PBEsol calculations with VASP 6.6.1 locate the biaxial strain in the (010) plane giving ScNbPb2O6 (Pmm2) a density of 7.99 g/cm³ (tolerance 0.02 g/cm³). Calculations are available only at -3, -2, -1 and 0 %.

The first run, at 0 %, gives 7.89 g/cm³. The result so far is too low. Given that stretching a crystal usually lowers its density, -2 % is run next and yields 8.10 g/cm³. The linear estimate is about -1.0 %. Its nearest available setting, -1 %, returns 7.99 g/cm³. This is within tolerance of the target, and no further runs are needed.